Progress on finding the biaxial strain in the (001) plane that gives AgO (P4_2/mmc) the wanted in-plane stress

At what biaxial strain in the (001) plane does the in-plane stress of AgO (P4_2/mmc) come to −0.879 GPa, within 0.200 GPa? To answer this, we ran calculations with r2SCAN in VASP at a sequence of settings. Only the settings -1.6, -0.8, +0.8 and +1.6 % were available for runs, and no values between them have been computed.

We began at +1.6 % and obtained 1.788 GPa. Since more stretching needs more tensile stress, and the value found so far was too high, the search shifted to +0.8 %, where the result was 0.885 GPa. Drawing a straight line through the two most recent results puts the target near −0.76 %. We therefore chose −0.8 %, which is as close as the settings allow, and found −0.855 GPa. The result matches the target of −0.879 GPa within the tolerance, and with three runs made the search was finished.